The aim is to find which of 10 crystals of space group P2_1/m that contain nitrogen has a band gap of 1.50 eV, within 0.10 eV. The band gap is calculated with PBE in Quantum ESPRESSO, one candidate at a time.

Earlier calculations give the formation energy of each candidate, as listed in the following table.

| candidate | formation energy (eV/atom) |
|---|---|
| Ge2SiN4 | -0.38 |
| ZrSi2N4 | -1.09 |
| ZrHfTaN3 | -1.47 |
| Zr2HfN3 | -1.76 |
| ScGaInN3 | -0.49 |
| Si2GeN4 | -0.73 |
| BaSrZn2N2F2 | -1.48 |
| Ti3CN2 | -1.49 |
| ZrHfNbN3 | -1.52 |
| Hf2GeN4 | -0.98 |

In earlier results for crystals of space group P2_1/m that contain nitrogen, those with a higher formation energy mostly had a larger band gap. The search relies on this trend when choosing candidates.

The first calculation is made for Ti3CN2 and yields 0.00 eV.

The result lies below the target, so the search turns to Hf2GeN4, whose formation energy of -0.98 eV/atom is higher. Its calculated value is 1.50 eV.

This crystal meets the target of 1.50 eV within the tolerance, and the search ends after two runs.